For WMo (Cmmm), the question was at which strain along [001] under uniaxial stress its volume per atom would equal 16.04 Å³, within 0.01 Å³. It was answered with PET-OMat-S calculations run in UPET 0.3.1. Only -1.6, -0.8, 0, +0.8 and +1.6 % were available as settings for the runs.

The first run, at 0 %, gave 15.98 Å³. The value so far was too low. Since stretching a crystal usually gives it more volume, the next run used +1.6 %, which gave 16.09 Å³. A straight line through the last two runs reached the target at about +0.87 %. The nearest available setting was +0.8 %, which gave 16.04 Å³. That value was close enough to 16.04 Å³, and the search stopped there, having taken three runs.